## Finding the biaxial strain in the (10-10) plane that gives TaVN2 (P-6m2) the wanted strain normal to the plane

Which biaxial strain in the (10-10) plane gives TaVN2 (P-6m2) a strain normal to the plane of -0.83 %, within 0.10 %? Calculations with PBE in SIESTA 5.4.2 will tell us. The runs available to us cover -2.4, -1.2, +1.2 and +2.4 %, and nothing in between.

We start at -2.4 % and get 1.28 %. We are too high at this point. The physics helps here: a crystal that is stretched in a plane usually gets thinner across it. So we move to -1.2 %, and that gives 0.63 %.

Put a straight line through the last two results and it crosses the target around +1.5 %. The closest setting on offer is +1.2 %, which gives -0.61 %. Still short of the target after that step, so the next run goes further, to +2.4 %. It gives -1.14 %. Between +1.2 % and +2.4 % the result crosses -0.83 %, but those are neighbouring settings and neither lands within the tolerance. We stop here. The best we have is +1.2 %, giving -0.61 %, and a linear estimate puts the crossing at about +1.7 %.